The aim is to find which of 12 crystals that contain aluminium has an effective electron mass of 0.083 mₑ, within 0.010 mₑ. The effective electron mass is calculated with PBE+D3(BJ) in SIESTA, one candidate at a time. The crystal structures were relaxed beforehand with a different method, PBE. The table below lists the band gap of each candidate, taken from earlier calculations.

```
candidate         band gap (eV)
AlInO3 (R32)              2.289
Al3In3AsP5 (P1)           1.500
AlGa2As2P (P3m1)          0.884
Al5InAsP5 (R3)            1.878
Al2Ga3As4P (R3m)          0.833
Al3InO6 (Cm)              3.018
MgAlInO4 (R3m)            2.432
AlIn5AsP5 (P1)            0.821
InAlN2 (Pmn2_1)           1.067
Al4InAs2P3 (R3m)          1.353
AlGa2InO6 (Cm)            1.990
Al2GaInO6 (Cm)            2.580
```

The choice is guided by earlier results for crystals that contain aluminium, in which a larger band gap was mostly accompanied by a larger effective electron mass.

The first candidate is AlInO3, whose effective electron mass comes out as 0.251 mₑ.

The result lies above the target, so the search turns to AlGa2As2P, whose band gap of 0.884 eV is smaller. Its calculated value is 0.077 mₑ.

That result is within the tolerance, so this is the crystal that was sought.